At which biaxial strain in the (001) plane does the volume per atom of In3AuSn (Cm) reach 24.199 Å³, within 0.040 Å³? We answer this with PET-MAD-S 1.6 calculations in UPET. Calculations are available only at -2.4, -1.2, 0, +1.2 and +2.4 %.

A first calculation at +1.2 % yields 24.825 Å³.

With the value too high, the next step follows from physics: stretching a crystal usually gives it more volume. Hence 0 %, giving 24.584 Å³.

From a straight line through the last two points, the target lies near −1.9 %. The run at −2.4 %, closest to it, yields 24.186 Å³.

The result lies within tolerance, so the search stops after three runs.

Runs are summarized below in the sequence in which they were carried out.

```
strain (%)	volume per atom (Å³)
1.2	24.825
0	24.584
-2.4	24.186
```